The task was to find the pressure that brought the density of TiWO5 (I4mm) to 4.28 g/cm³, within 0.01 g/cm³. Calculations were done with vdW-DF-cx in SIESTA. The available runs covered 0, 1.5, 3 and 6 GPa and no other settings.

Starting at 3 GPa, we obtained 4.33 g/cm³. Because pressure raises the density, and the value so far was too high, we moved to 1.5 GPa. It gave 4.28 g/cm³. That result lay close enough to the target of 4.28 g/cm³, so no further runs were made.